Setting the density of BaSnO2 (P2_1/c) by share of Ba replaced by Sr

At what share of Ba replaced by Sr does the density of BaSnO2 (P2_1/c) reach 6.052 g/cm³, within 0.020 g/cm³? Calculations with PBEsol in VASP 6.6.1 answer this. The choice of setting is limited to 0, 25, 50, 75 and 100 %.

Start at 75 %. This gives 5.905 g/cm³. This is too low. With a single run the direction is unknown, so we test 100 % and get 5.847 g/cm³. A linear estimate from the last two points gives about 12 %. We run the closest available setting, 0 %, and get 6.158 g/cm³. A straight line through the last two runs reaches the target near 34 %. The nearest available setting is 25 %, which gives 6.062 g/cm³. Close enough to the target of 6.052 g/cm³. The search ends after four runs.